Question: which of 11 films with (10-10) faces reaches a maximum atomic spin moment of 3.3 μB, within 0.1 μB? I answer it one calculation at a time, with PBE in GPAW 26.7.0. I start from the densities of states near the Fermi level calculated earlier for each candidate.

\begin{tabular}{lrrr}
\hline
candidate & crystal structure & film & DOS within 0.2 eV of the Fermi level (states/eV per atom) \\
\hline
Nb3Mn3As4P2(10-10) & – & 9 Å, P at the surface & 0.73 \\
Co4Ru(10-10) & – & 11 Å, Ru at the surface & 1.16 \\
Co2Rh(10-10) & CdI2 type & 9.0 Å & 1.30 \\
Mn3Zn3Te4S2(10-10) & – & 11 Å, S at the surface & 0.45 \\
CrTe(10-10) & NiAs type & 14.3 Å & 0.50 \\
MnSb(10-10) & NiAs type & 10.6 Å & 0.56 \\
Fe2Ni(10-10) & P-3m1 & 14.0 Å & 1.09 \\
Ta4V2C3(10-10) & – & 8 Å, V at the surface & 0.69 \\
VP(10-10) & NiAs type & 8.1 Å & 0.82 \\
CrSe(10-10) & NiAs type & 9.8 Å & 0.42 \\
Co(10-10) & hcp & 10.8 Å & 0.93 \\
\hline
\end{tabular}

Among films with (10-10) faces, a higher density of states near the Fermi level has mostly gone with a smaller maximum atomic spin moment in earlier results. This guides my choice. First candidate: Co(10-10). Result: 1.8 μB. Too low a result was obtained, and the next candidate, CrTe(10-10), was picked for its lower density of states near the Fermi level of 0.50 states/eV per atom. Its result is 3.5 μB. The last two results, joined by a straight line, point to a density of states near the Fermi level of about 0.55 states/eV per atom. I pick MnSb(10-10), at 0.56 states/eV per atom, and get 3.3 μB. This crystal meets the target. Done after three runs.